Using r2SCAN+rVV10 in VASP, the minimum direct gap is calculated for one candidate after another, in order to find which of 15 crystals that contain carbon reaches 3.0 eV within 0.2 eV. Prior to the calculations, each crystal structure had been relaxed with r2SCAN. Already known for all candidates is the mean atomic mass, listed in the table below.

| candidate | structure | mean atomic mass (u) |
|---|---|---|
| Al2CO | I-42d | 20.49 |
| MgCd2C3N6 | C2/m | 30.77 |
| NaCNO | R3m | 16.25 |
| MnCO3 | R-3c | 22.99 |
| Al4SeC2S | I-4 | 30.37 |
| Al2CO | R-3m | 20.49 |
| ZrC | P6_3mc | 51.62 |
| SiC | zinc blende | 20.05 |
| HfSi3C4 | P3m1 | 38.85 |
| Al2CO | P-6m2 | 20.49 |
| Ba2Li2CS | P-6m2 | 55.44 |
| SnCN2 | R-3m | 39.68 |
| CdCO3 | R-3c | 34.48 |
| TiC | P6_3mc | 29.94 |
| LiHC2O2 | P-1 | 10.66 |

Among crystals that contain carbon, the minimum direct gap has in earlier results mostly fallen as the mean atomic mass rises, and the search is guided accordingly.

For ZrC, the first candidate, the calculation gives 1.0 eV.

Since the value is too low, a candidate with a lower mean atomic mass is chosen, namely MgCd2C3N6 (30.77 u). The calculation gives 3.0 eV.

The result matches the target of 3.0 eV within the tolerance, so this crystal is the one looked for, found after two runs.